# Target band gap of AlIn3N4 (C2/m): determination of the required strain along [001] under uniaxial stress

At which strain along [001] under uniaxial stress does the band gap of AlIn3N4 (C2/m) come to 1.67 eV, within 0.01 eV? This is answered by HSE06@PBE calculations carried out in GPAW 26.7.0. Relaxation of the crystal structures had been carried out with PBEsol in advance. Runs are restricted to -1, 0, +1 and +2 %, and no other settings can be used.

At 0 %, a value of 1.62 eV is obtained.

Too low. A second run at -1 % is needed to establish the direction and gives 1.66 eV.

With this, 1.67 eV is matched within the tolerance after two runs, and the search is closed.